## Screening crystals that contain tellurium for a given maximum zone-centre phonon frequency without LO shift

The aim is to find, among 11 crystals that contain tellurium, a crystal whose maximum zone-centre phonon frequency without LO shift is 409 cm⁻¹ to within 9 cm⁻¹. The maximum zone-centre phonon frequency without LO shift was computed with PET-MAD-S 1.6 in UPET, one candidate at a time.

The mean atomic mass of every candidate is known in advance and is listed below.

```
candidate,mean atomic mass (u)
AgInTe2 (R3m),119.47
Li2YTe2F (Cmmm),62.83
Zn4TeSe2S (Pmm2),72.39
Ni3Sn2Te2 (R-3m),95.53
Be3Cd4Te6Se (Cm),94.37
CaAl4PbTe8 (P422),98.29
Zn3HgTe2Se2 (P3m1),101.23
CsAsTe2 (P4/mbm),115.76
ZnPbTeSe (P3m1),119.79
KInTe2 (I4/mcm),102.28
GaIn3Te2Se2 (F222),103.42
```

Among crystals that contain tellurium, a higher mean atomic mass mostly goes with a lower maximum zone-centre phonon frequency without LO shift, according to earlier results. This guides which candidate to try next.

The search begins with CsAsTe2. Its maximum zone-centre phonon frequency without LO shift is 191 cm⁻¹.

The result falls short of the target, which points to a crystal with a lower mean atomic mass. For Zn4TeSe2S, with 72.39 u, the value is 297 cm⁻¹.

This is below the target, so we turned to Li2YTe2F, whose mean atomic mass of 62.83 u is lower. Its result is 410 cm⁻¹.

That matches the target of 409 cm⁻¹, so this is the crystal sought, found after three runs.